The aim is to find, among 15 crystals of space group P3m1, one with a density of 6.0 g/cm³, within 0.2 g/cm³. We calculate the density for one candidate at a time with PBE in VASP.

The table below gives the known mean atomic mass of each candidate.

```
candidate  mean atomic mass (u)
Al4BSbP2                   37.8
B3As2N                     32.7
BC7                        11.9
Zn4SO3                     42.7
Nb2WSe5                    95.6
TaF                       100.0
LiH5                        2.0
GaAs3                      73.6
Ga3Sb2P                    80.6
Ge5Sn                      80.3
GeSn2                     103.3
AlGa2As3                   65.2
In2BiP                    117.4
Al4AsN3                    28.1
NbSe2I                     94.4
```

For crystals of space group P3m1, earlier results point to a rule: a higher mean atomic mass usually means a higher density. That guides the choice of candidates. First up is GeSn2. Its density comes out at 5.3 g/cm³. Since that is too low, we pick In2BiP, whose mean atomic mass is higher at 117.4 u. Its result is 5.9 g/cm³. This crystal is the one we were after, and the search ends.